Among 14 crystals of the Cu3Au type, we look for one with an elastic constant C44 of 95 GPa within 4 GPa, calculating candidates one at a time with SevenNet-l3i5 in SevenNet 0.13.0.

The mean nearest-neighbour distance of each candidate, known from earlier calculations, is listed below.

| candidate | mean nearest-neighbour distance (Å) |
|---|---|
| Fe3Sb | 2.6815 |
| Ni3Sb | 2.6335 |
| ScIn3 | 3.2077 |
| FeNi3 | 2.5017 |
| ScGa3 | 2.9159 |
| GaNi3 | 2.5286 |
| TiZn3 | 2.7758 |
| Zn3Mo | 2.7516 |
| Ru3Sb | 2.7811 |
| Pd3Ir | 2.7805 |
| Sc3Tl | 3.1995 |
| FePt3 | 2.7557 |
| CuAu3 | 2.8669 |
| ZrAl3 | 2.9042 |

Among crystals of the Cu3Au type, a larger mean nearest-neighbour distance has mostly gone with a lower elastic constant C44 in earlier results. The choice is guided by this.

1. We start with Sc3Tl, whose elastic constant C44 comes out as 30 GPa.
2. This is too low, so a crystal with a smaller mean nearest-neighbour distance follows: CuAu3 (2.8669 Å), which gives 28 GPa.
3. Contrary to the rule of thumb, the result moved away from the target with CuAu3. Factors other than the mean nearest-neighbour distance play a role, and we go on. Since the result is too low, we turn to a smaller mean nearest-neighbour distance and take FeNi3 (2.5017 Å). It gives 119 GPa.
4. A linear estimate from the last two results places the target at a mean nearest-neighbour distance of about 2.5980 Å. The closest remaining candidate is Ni3Sb, at 2.6335 Å, which gives 62 GPa.
5. A straight line through the last two results puts the target at a mean nearest-neighbour distance of about 2.5572 Å. Of those left, GaNi3 (2.5286 Å) comes nearest and gives 96 GPa.

This is the crystal sought, and the search ends.